Selecting from crystals that contain bromine by Young's modulus

We search 13 crystals that contain bromine for a Young's modulus of 26.79 GPa, within 1.00 GPa, with one PET-OMat-S calculation in UPET 0.3.1 per candidate. The volume per atom of each candidate, known from earlier calculations, is listed below.

| candidate | structure | volume per atom (Å³) |
|---|---|---|
| La5Pb3Br | P6_3/mcm | 32.614 |
| Cu3BrCl2 | Immm | 17.582 |
| MgBr2 | P6_3/mmc | 32.328 |
| Sr4H4Br3Cl | I4mm | 21.848 |
| Cs2ZnPbBr6 | P4/mmm | 37.763 |
| Li6VBr7Cl | I4mm | 21.831 |
| Cs4Cd3PbBr12 | Im-3m | 37.349 |
| ScAlBr2Cl4 | P-1 | 25.074 |
| Ag2As2PBr | Pmn2_1 | 25.864 |
| Ca4IBr7 | Cm | 35.464 |
| Ca2I3Br | C2/m | 40.692 |
| Li6VBr4Cl4 | I4/mmm | 20.460 |
| ScAlBr4Cl2 | P-1 | 26.695 |

Among crystals that contain bromine, a larger volume per atom has mostly gone with a lower Young's modulus in earlier results. The choice is guided by this.

Ca2I3Br comes first and gives 20.71 GPa.

This is too low, so a crystal with a smaller volume per atom follows: Cs4Cd3PbBr12 (37.349 Å³), which gives 24.66 GPa.

A straight line through the last two results puts the target at a volume per atom of about 35.546 Å³. Of those left, Ca4IBr7 (35.464 Å³) comes nearest and gives 26.40 GPa.

The search therefore ends here, with this crystal as the one sought.